### Strain along [100] under uniaxial stress as a handle on the density of Ga2In3Sb5 (Cm)

At which strain along [100] under uniaxial stress does the density of Ga2In3Sb5 (Cm) come to 5.64 g/cm³, within 0.01 g/cm³? Calculations with r2SCAN in VASP answer this. Keep in mind that calculations are possible at -2.4, -1.2, 0, +1.2 and +2.4 % only.

The first run, at 0 %, gives 5.57 g/cm³. So far the result is too low, and it is known that stretching a crystal usually lowers its density. The search therefore continues with −1.2 % and obtains 5.61 g/cm³. Drawing a straight line through the last two results gives an estimate of about −2.1 %. We run at −2.4 %, the nearest available setting, and get 5.64 g/cm³. That is close enough to 5.64 g/cm³ to lie within the tolerance, so the search stops after three runs.